**Which pressure gives BN (P-6m2) the lattice parameter c we want?**

We want to know at which pressure the lattice parameter c of BN (P-6m2) comes to 5.8335 Å, allowing 0.0400 Å either way. LDA calculations in SIESTA will tell us. The settings you can choose from are 0, 1.5, 3 and 6 GPa, and nothing in between can be run.

We start at 0 GPa and get 6.2340 Å.

At this point the result is too high, and pressure usually shortens the lattice parameters. The search therefore continues with 1.5 GPa, which yields 6.0534 Å.

The linear estimate from the last two runs is about 3.3 GPa. Of the available settings, 3 GPa is nearest. It gives 5.9265 Å.

We are closer now, but still short of the target. Going further to 6 GPa gives 5.7275 Å.

Between 3 GPa and 6 GPa there is no other setting to try, and the target of 5.8335 Å falls between their results. Neither result is within the tolerance. We report 3 GPa as the closest, with 5.9265 Å, and note that a straight line between the two results crosses 5.8335 Å at about 4.4 GPa.

Here are all of these runs together, in the order we carried them out.

| pressure (GPa) | c (Å) |
|---|---|
| 0 | 6.2340 |
| 1.5 | 6.0534 |
| 3 | 5.9265 |
| 6 | 5.7275 |